Calculations with r2SCAN in VASP are used to locate the pressure at which Sr2CrN3 (P-1) has an effective electron mass of 1.18 mₑ, within 0.01 mₑ. Calculations are available only at 0, 3, 6 and 12 GPa.

A first calculation at 0 GPa yields 1.42 mₑ.

A value that is too high at the extreme setting of the range leaves only one direction open. The search continued with 3 GPa and obtained 1.34 mₑ.

This moved toward the target without reaching it. Continuing in the same direction to 12 GPa gives 1.18 mₑ.

With this result inside the tolerance, the search is complete.